## ZrTi2N3 (C2/m): steering its mean nearest-neighbour distance with the biaxial strain in the (010) plane

Calculations with PBEsol in VASP are used to find the biaxial strain in the (010) plane at which the mean nearest-neighbour distance of ZrTi2N3 (C2/m) comes to 2.081 Å, within 0.003 Å. The available runs cover -2.4, -1.2, 0, +1.2 and +2.4 % and nothing in between.

Starting from 0 %, the calculation gives 2.117 Å. It is known that stretching a crystal usually moves its atoms apart. With the current value too high, the search moves to −1.2 % and obtains 2.100 Å. Drawing a straight line through the last two points puts the target near −2.5 %. The closest setting we can use is −2.4 %, and it yields 2.081 Å. The value meets the target of 2.081 Å within the tolerance. The search is complete after three runs.

The following table collects each run described so far, from first to last.

| strain (%) | mean nearest-neighbour distance (Å) |
|---|---|
| 0 | 2.117 |
| −1.2 | 2.100 |
| −2.4 | 2.081 |